At what biaxial strain in the (001) plane does the density of Cs2SnCl6 (Fm-3m) come to 3.52 g/cm³? A result within 0.01 g/cm³ is accepted, and each run is made with r2SCAN in VASP. It is assumed that runs are possible at -1.5, -0.75, 0, +0.75 and +1.5 % and at no other settings.

First, the calculation is carried out at +0.75 %. The result is 3.44 g/cm³. The next setting is fixed by the observation that stretching a crystal usually lowers its density. As the present value is too low, the run is made at 0 %. It gives 3.47 g/cm³. From a linear estimate based on the last two results, the target should be reached near -1.25 %. The run is therefore made at -1.5 %, the closest setting available, and 3.53 g/cm³ is obtained. The target of 3.52 g/cm³ is thus met within the tolerance, and the search is complete after three runs.